For TiSn3Se4S4 (C2/m), the strain along [001] under uniaxial stress is sought at which the transverse strain comes to 0.622 % (within 0.060 %). The runs use PET-OMat-S in UPET. Runs are possible only at the following settings: -2.4, -1.2, +1.2 and +2.4 %.

A first run at +1.2 % yields −0.297 %.

So far the value is too low, and a crystal that is stretched in one direction usually shrinks across it. Hence the next run uses −2.4 %. Result: 0.639 %. This lies within the tolerance of the target, so no further run is needed. Total: two runs.